We searched for the biaxial strain in its plane that brings the band gap of PtGe2Se3S3 (single layer) to 0.64 eV within 0.01 eV, calculating each setting with PBE in CP2K 2026.2. Calculations are available only at 0, +0.5, +1 and +2 %, so the answer is limited to these settings.

Starting at 0 %, we obtain 0.58 eV. With the first run at an extreme setting giving too low a value, there was only one way to go, and +0.5 % was run next, giving 0.61 eV. By a linear estimate from the last two results the target lies near +1.00 %, so the next run was at +1 %, the closest available, giving 0.64 eV. With this the target of 0.64 eV is met within the tolerance, and the search is complete.